# Among sheets that contain sulfur: a crystal with a specified electron affinity

This brief searches 11 sheets that contain sulfur for an electron affinity of 4.528 eV within 0.070 eV. Candidates are calculated one by one with PBE in GPAW.

Earlier calculations supply the band gap for the candidates, tabulated here.

```
candidate      band gap (eV)
ZrHf2Se3S3              0.75
ScBiS3                  2.13
Ge4TeS3                 1.24
Pt2TeS3                 1.31
Bi2Sb2Te3SeS2           0.63
ZnS                     2.54
BaBiS2F                 0.92
Sc2Se2S                 1.32
Ge6Te5S                 0.96
Bi2Sb2Se3S3             0.56
Ga3Te2S                 1.75
```

Earlier results for sheets that contain sulfur show that those with a larger band gap mostly have a smaller electron affinity, which guides the choice.

The first candidate is Ge4TeS3, with an electron affinity of 3.256 eV. Below target. Next is Bi2Sb2Se3S3, whose band gap is smaller, at 0.56 eV. It returns 5.212 eV. A linear estimate from the last two results places the target near a band gap of 0.80 eV. The closest remaining candidate is ZrHf2Se3S3, at 0.75 eV, which gives 5.065 eV. That is too high. The next candidate has a larger band gap: Ge6Te5S (0.96 eV), which gives 3.357 eV. Drawing a straight line through the last two points gives a band gap of roughly 0.82 eV. Nearest among the rest is BaBiS2F (0.92 eV), yielding 4.523 eV. This crystal is the one sought, and the search ends.